**Screening crystals of space group C2/c that contain oxygen for a target minimum direct gap**

The search covers 12 crystals of space group C2/c that contain oxygen, with the goal of a minimum direct gap of 4.17 eV within 0.20 eV. One candidate at a time is calculated with r2SCAN, run in VASP. Before these calculations, all structures were relaxed with PBE. The following table lists the candidates together with their known mean atomic mass.

| candidate | mean atomic mass (u) |
|---|---|
| InAuO3 | 72.0 |
| KBiO2 | 70.0 |
| CO2 | 14.7 |
| Ta2O5 | 63.1 |
| GaAuO3 | 62.9 |
| Li2ZrO3 | 25.5 |
| Na4B2O5 | 17.6 |
| RbBiO2 | 81.6 |
| Nb2O5 | 38.0 |
| Li2CO3 | 12.3 |
| V2O5 | 26.0 |
| AlAuO3 | 54.4 |

Earlier results for crystals of space group C2/c that contain oxygen show that those with a higher mean atomic mass mostly have a smaller minimum direct gap. This trend guides the choice of the next candidate. The search starts with RbBiO2. Its calculated minimum direct gap is 2.49 eV. The result lies below the target, so the next choice is GaAuO3, with a lower mean atomic mass of 62.9 u. This gives 1.87 eV. The calculation for GaAuO3 did not follow the rule of thumb, as its result lies further from the target. The mean atomic mass is thus only a rough guide, and the search proceeds. As the result falls short of the target, we turn to a crystal with a lower mean atomic mass, namely V2O5 (26.0 u), which yields 1.70 eV. The result for V2O5 went in the opposite direction to what the rule of thumb suggests, so the mean atomic mass is not the whole story. We go on with the search. Since the last result is too low, Li2CO3 is chosen next for its lower mean atomic mass of 12.3 u. The calculation gives 5.86 eV. A straight line through the last two results puts the target at a mean atomic mass of about 17.9 u. Of the crystals left, Na4B2O5 comes nearest (17.6 u), and it gives 4.30 eV. This crystal is therefore the one that was looked for, and the search ends here.